**Looking for a crystal with a chosen static permittivity among crystals with the rock-salt structure**

My aim was to find a crystal among 9 crystals with the rock-salt structure with a static permittivity of 11.7, allowing a deviation of 0.4. Each candidate was calculated separately with PBE+D3(BJ) in VASP. The following table shows the band gap of the candidates, as known from earlier calculations.

```
candidate  band gap (eV)
LiCl                6.65
RbCl                4.99
AgI                 0.55
CsCl                4.95
LiI                 4.36
LiBr                5.24
AgCl                0.90
ZnO                 0.81
NaH                 3.88
```

For crystals with the rock-salt structure, earlier results suggest that the static permittivity is mostly lower when the band gap is larger. I used this rule to pick candidates.

My first calculation was for AgI, with a result of 16.3.

Since the result was above the target, I moved to a larger band gap and tried AgCl (0.90 eV), which gave 11.8.

I took this crystal as the answer, having made two runs.